The question is which of 10 crystals that contain oxygen has a longitudinal speed of sound of 7.5 km/s, within 0.1 km/s. The longitudinal speed of sound is calculated with MACE-MPA-0 in MACE 0.3.16, one candidate at a time.

Earlier calculations give the volume per atom of each candidate, as listed in the table below.

| candidate | volume per atom (Å³) |
|---|---|
| La2ZrTiO7 (Cmc2_1) | 14.103 |
| Mg2ZnCdO4 (Pm) | 13.320 |
| TiAlGa2O6 (R3) | 9.898 |
| ZrHfTiVO8 (Pm) | 19.203 |
| La3TiAl2O9 (Cmmm) | 11.513 |
| TaNiO4 (Cmmm) | 11.520 |
| Mg4Zn3O7 (C2/m) | 9.884 |
| TaPO (P2_1/c) | 14.399 |
| Ba2RuSnO6 (C2/m) | 14.565 |
| MgZr4O8 (R-3m) | 14.074 |

The choice is guided by earlier results for crystals that contain oxygen, in which the longitudinal speed of sound mostly falls as the volume per atom rises.

First to be calculated is TaPO, which comes out at 4.3 km/s. As the result is too low, the search moves to a smaller volume per atom and takes Mg4Zn3O7 (9.884 Å³), which comes out at 7.6 km/s. The value is close enough to the target of 7.5 km/s, so the search ends with this crystal.